Out of 16 films with (110) faces, which one has an ionisation energy of 4.54 eV within 0.10 eV? Candidates are calculated one at a time with r2SCAN in the unnamed code to answer this.

Here are the values of band gap for the candidates, all from earlier calculations:

```
candidate,crystal structure,film,band gap (eV)
SiO2(110),rutile,14.8 Å,4.8
LiH(110),rock salt,5.7 Å,3.9
BaSe(110),rock salt,6.9 Å,1.4
Ti3Pb2O8(110),C2/m,5.3 Å,3.1
AuSbTe(110),C2/c,8.4 Å,0.7
LiF(110),rock salt,7.2 Å,6.9
K2NaAlF6(110),Fm-3m,5.7 Å,6.3
GaAlSb2(110),I-42d,4.3 Å,1.5
HfO2(110),–,"11 Å, O at the surface",4.4
ZrGeTe4(110),Cmc2_1,3.9 Å,1.5
InP(110),zinc blende,16.9 Å,1.3
HfCu2Se3(110),C2/m,3.7 Å,1.3
Ba2Sn3O8(110),C2/m,5.7 Å,2.6
Ga2GeTe(110),I-42d,4.2 Å,1.4
ZnBeTe2(110),I-42d,8.3 Å,2.4
Sn(110),diamond,"11.8 Å, H-capped",0.5
```

Since earlier results for films with (110) faces show that a larger band gap mostly comes with a higher ionisation energy, that relation is used to decide which candidate to try.

For the first candidate, Ba2Sn3O8(110), the calculated ionisation energy is 5.03 eV.

As the result lies above the target, the search continues with GaAlSb2(110), where the band gap is smaller at 1.5 eV, and obtains 5.21 eV.

The result for GaAlSb2(110) moved away from the target, against the rule of thumb, so the band gap is evidently not all that matters. The search continues regardless. Being too high, this calls for a candidate with a band gap that is smaller. AuSbTe(110), at 0.7 eV, gives 5.02 eV.

That is too high, so the next candidate should have a band gap that is smaller: Sn(110), with 0.5 eV. It gives 4.60 eV.

This is the crystal we were looking for, so the search stops here.